The band gap of crystals of three elements: a targeted search

This page records a search among 10 crystals of three elements for a band gap of 2.551 eV (tolerance 0.200 eV). Each candidate was calculated individually with B3LYP as implemented in the unnamed plane-wave code. Before these calculations, all structures were relaxed with PBEsol.

Each candidate is listed below together with its known mean atomic mass.

| candidate | structure | mean atomic mass (u) |
|---|---|---|
| TiGeO4 | Cmmm | 30.75 |
| BaTiO3 | cubic perovskite | 46.64 |
| TiSi3O8 | Cmmm | 21.68 |
| YGaN2 | R-3m | 46.66 |
| Ga4As3P | Amm2 | 66.83 |
| NbInS4 | I-4 | 55.99 |
| BiVO4 | P4/nbm | 53.99 |
| Nb2AsP | Pc | 72.93 |
| TaNbP2 | Cm | 83.95 |
| Si3GeO8 | Cmmm | 23.74 |

The selection is guided by earlier results for crystals of three elements: in these, a higher mean atomic mass mostly goes with a smaller band gap.

The first candidate is NbInS4, whose band gap comes out as 2.139 eV. The value lies below the target. BiVO4, whose mean atomic mass is lower at 53.99 u, is therefore calculated next and gives 2.622 eV. Since the value is within the tolerance, this crystal is identified as the one sought, and no further candidates need to be examined.